For In2PN (P3m1), the biaxial strain in the (10-10) plane is sought at which the mean nearest-neighbour distance equals 2.306 Å within a tolerance of 0.001 Å. The mean nearest-neighbour distance is calculated with PET-OMat-S using UPET. Calculations are available only at -0.8, 0, +0.8 and +1.6 %.

Starting at 0 %, the calculation gives 2.299 Å. The value obtained so far is too low. Since stretching a crystal usually moves its atoms apart, the next setting is +1.6 %, which gives 2.306 Å. The value is thus close enough to the target of 2.306 Å, and the search concludes.